Finding the pressure that gives Fe5Ni2Pt3 (P4/mmm) a desired maximum atomic spin moment

The question addressed here is at which pressure the maximum atomic spin moment of Fe5Ni2Pt3 (P4/mmm) reaches 2.684 μB, within 0.004 μB, and it is answered by PBE calculations in GPAW 26.7.0. Structural relaxation had been performed earlier with PBEsol, and the resulting crystal structures were used as they were. Calculations are available only at 0, 2.5, 5 and 10 GPa, so the answer can be given only in terms of these settings.

The search begins at 0 GPa, where the calculation yields 2.770 μB.

The opening run used a setting at the limit of the range, and its value turned out to be too high. This left only one side of the range open, so the search moved on to 5 GPa, where the value was 2.724 μB.

From a straight line through the last two results, the target should be reached at about 9.3 GPa, and the run at the nearest available setting, 10 GPa, yields 2.682 μB.

The result is thus within the tolerance, which concludes the search after three runs.